Using PET-OMat-S in UPET, runs on ZnAlInO4 (Imma) are made at several values of strain along [010] under uniaxial stress until the density comes to 5.63 g/cm³, within 0.01 g/cm³. Only the settings -4.5, -3, -1.5 and 0 % were available for the calculations.

Starting at 0 %, the calculation yielded 5.60 g/cm³. Since the value so far is too low and stretching a crystal usually lowers its density, the search continued with -1.5 %. This run gave 5.63 g/cm³. The result agrees with the target of 5.63 g/cm³ within the tolerance, so no further runs are needed. The search took two runs.